### Locating the strain along [0001] under uniaxial stress that yields a desired volume per atom for AlIn3AsP3 (P3m1)

Using UPET 0.3.1 with PET-OMat-S, we search for the strain along [0001] under uniaxial stress that brings the volume per atom of AlIn3AsP3 (P3m1) to 25.579 Å³ within 0.020 Å³. Runs can be carried out only at -0.75, 0, +0.75 and +1.5 %, with no intermediate settings.

At 0 %, the initial calculation yields 25.687 Å³. -0.75 % is chosen next because the value is too high and stretching a crystal usually gives it more volume. This run gives 25.582 Å³. The result is close enough to the target of 25.579 Å³, so no further runs are needed.